For GeO2 (rutile), the band gap depends on the pressure. Runs with G0W0@PBE in ABINIT find the pressure that gives 4.189 eV, within 0.050 eV. These calculations start from structures relaxed with another method, PBEsol. The available settings are 0, 5, 10 and 15 GPa. No other setting can be run.

The first run, at 0 GPa, gives 3.289 eV.
The first run used a setting at one end of the range. Its value was too low. Only settings on one side remain. The next run uses 10 GPa. It gives 3.926 eV.
A straight line through the last two runs reaches the target at about 14.1 GPa. The nearest available setting is 15 GPa. It gives 4.213 eV.
This matches 4.189 eV within the tolerance. The search stops after three runs.